Finding the pressure that gives GaP (R-3m) the minimum direct gap we want

This example shows how to search for the pressure that brings the minimum direct gap of GaP (R-3m) to 1.306 eV, within 0.001 eV. Each run is an LDA calculation in VASP 6.6.1. Only the following settings are available for the runs: 0, 4, 8 and 12 GPa.

Our first calculation is at 0 GPa. The result is 1.163 eV. As the first run was made at an end of the range and fell short, there is just one direction left to explore. Trying 8 GPa gives 1.304 eV. The direction was right and the step too small, so we try 12 GPa next. It gives 1.306 eV. The result is close enough to the target value of 1.306 eV, so no further runs are needed.

Here, in order, is the full list of runs that we have just worked through.

| pressure (GPa) | minimum direct gap (eV) |
|---|---|
| 0 | 1.163 |
| 8 | 1.304 |
| 12 | 1.306 |